This search looks for the thickness of a hydrogen-capped film with (110) faces at which the minimum direct gap of SiC (zinc blende) equals 2.98 eV, with a tolerance of 0.04 eV. The calculations are done with HSE06@PBE in GPAW 26.7.0. The geometries come from an earlier relaxation with PBE. Only the settings 4.6, 6.2, 7.7 and 9.3 Å can be computed.

The search begins at 7.7 Å, which gives 3.15 eV. The result lies above the target. To learn which way to move, a second run is made at 4.6 Å. It gives 3.86 eV.

Since the value moved away from the target, the direction is reversed. At 9.3 Å the result is 2.97 eV. The target was 2.98 eV. This result is within the tolerance, so no further run is needed.